This search concerns PtSnSe4 (single layer): which biaxial strain in its plane gives an ionisation energy of 5.58 eV, within 0.01 eV? Each run is a PBEsol calculation in VASP. Only the settings 0, +0.5, +1 and +2 % are available, so the search is limited to these values.

We start at 0 % and get 5.44 eV. The value from the first run, made at the extreme setting, is too low. With only one direction left, we take +1 % next. The result is 5.51 eV.

The linear estimate from the last two runs puts the target near +2.00 %. We run at +2 %, the closest setting available, and get 5.58 eV. That result is close enough to the target of 5.58 eV, and we stop after three runs.

Here is every run from the steps above, listed in the order we made them.

```
strain (%)  ionisation energy (eV)
0                             5.44
1                             5.51
2                             5.58
```